The question here is at which biaxial strain in the (001) plane the in-plane stress of Zr2TiMoN4 (I-4m2) comes to 11.2 GPa, to within 1.0 GPa. Calculations with r2SCAN in the unnamed code are used to find it. The settings open to us are limited to -2, -1, +1 and +2 %, so only these can be considered.

The first run, at -1 %, gives -6.9 GPa.
The result is too low. Physics helps with the next choice here: more stretching needs more tensile stress. Following this, we move to +2 %, which gives 11.4 GPa.
That lies close enough to the target of 11.2 GPa, and the search is complete after two runs.